Problem: determine the biaxial strain in the (10-10) plane that gives AlGa3SbAs3 (P3m1) a mean nearest-neighbour distance of 2.4886 Å ± 0.0020 Å. Method: GFN1-xTB, as run in tblite 0.8.0. Only the settings -2.4, -1.2, 0, +1.2 and +2.4 % can be computed.

A first calculation at −1.2 % gives 2.4686 Å. The value so far is too low. Since stretching a crystal usually moves its atoms apart, the next setting is +1.2 %, which gives 2.4882 Å. This meets the target of 2.4886 Å within the tolerance. The search is complete.